The task is to find, among 15 crystals that contain oxygen, a crystal with a mean nearest-neighbour distance of 2.125 Å within 0.020 Å. We use PET-OMAD-S in UPET 0.3.1 and treat the candidates one by one. For every candidate the mean atomic mass is already known. The table gives it.

```
candidate	structure	mean atomic mass (u)
Ti2GePbO6	P4/mmm	47.2
LaYAl2O6	I-42m	37.8
HfSiGe2N4O2	P1	44.0
GeSn3O8	Pmmm	46.4
V2O5	C2/m	26.0
AgNO3	R-3c	34.0
MgCrO4	Cmcm	23.4
InCuO2	I-42d	52.6
Zr2SiGeO8	Pmmm	34.3
Ba3ZrTi2O9	Pmm2	49.5
VAlO4	Cmcm	23.7
Ba2HfTiO6	P4/mmm	59.7
Ge3SnO8	Immm	38.7
Ti3Mo3C2O4	P-3m1	43.3
TaAgO3	R-3c	67.4
```

Among crystals that contain oxygen, a higher mean atomic mass mostly goes with a larger mean nearest-neighbour distance, as earlier results show. The search uses this relation to choose its candidates. We take Ti2GePbO6 first and obtain a mean nearest-neighbour distance of 2.087 Å. The value lies below the target. We therefore choose Ba3ZrTi2O9, with a higher mean atomic mass of 49.5 u, and obtain 2.112 Å. The result meets the target of 2.125 Å, so this crystal is the one sought.